Which of the 13 crystals that contain sulfur reaches a minimum direct gap of 0.25 eV, within 0.04 eV? We answer this by calculating candidates one at a time with rev-vdW-DF2 in CP2K. Before these calculations, the structures had already been relaxed with PBEsol. The following table lists the mean atomic mass of each candidate, known before the search.

```
candidate   structure  mean atomic mass (u)
CdZnS2         P6_3mc                  60.5
LuAlGa2S6          R3                  53.4
Cd5TeSe2S2       Imm2                  91.2
Zn3Hg2S5          R3m                  75.8
Zn5Cd2Te6S        R3m                  96.4
GaInS2         Pmn2_1                  62.2
ZnCd2SeS2       I-4m2                  72.2
Cd3Pb2SeS4       Imm2                  95.9
Mg2Sn2SeS3         Pm                  57.6
ZnCdSeS           R3m                  72.2
Ga2SeS2            Cc                  56.5
Pb6Te3Se2S       C2/m                 151.3
BaCu2S2        I4/mmm                  65.7
```

Earlier results for crystals that contain sulfur show that those with a higher mean atomic mass mostly have a smaller minimum direct gap. We use this to guide the choice of candidates.

The first candidate is Zn3Hg2S5, and its minimum direct gap comes out as 0.31 eV. That is too high, so the next candidate should have a higher mean atomic mass. We chose Cd5TeSe2S2, whose mean atomic mass is 91.2 u, and it gives 0.24 eV. With this value inside the tolerance, the search is complete and this crystal is the answer.